Goal: find the biaxial strain in its plane at which the band gap of InSe (single layer) reaches 0.92 eV, within 0.02 eV. Calculations with LDA in FLEUR MaX-R8.1 are used to answer this. No relaxation was part of these runs. The structures had already been relaxed with PBE. Available settings for the runs: 0, +1, +2 and +3 %, and no others.

First run at 0 %: 1.24 eV.

With the starting run at the edge of the range and its value too high, all remaining candidates lie on one side. Result for +2 %: 0.92 eV. That is within tolerance, so the search stops here.